The task is to find the share of Si replaced by Sn that brings the band gap of Si3GeO8 (P2/m) to 2.47 eV, within 0.20 eV. Each run is an r2SCAN calculation in the unnamed code. Runs are available only at 0, 33.3, 66.7 and 100 %.

The starting point is 0 %. There the value is 4.89 eV. The first run used an extreme setting. Its value is too high. Only settings on one side remain. The next run uses 33.3 %. It gives 3.40 eV. Draw a straight line through the last two results. It meets the target near 54 %. We run the nearest setting, 66.7 %, and get 2.34 eV. That result is close enough to the target of 2.47 eV. The search stops here.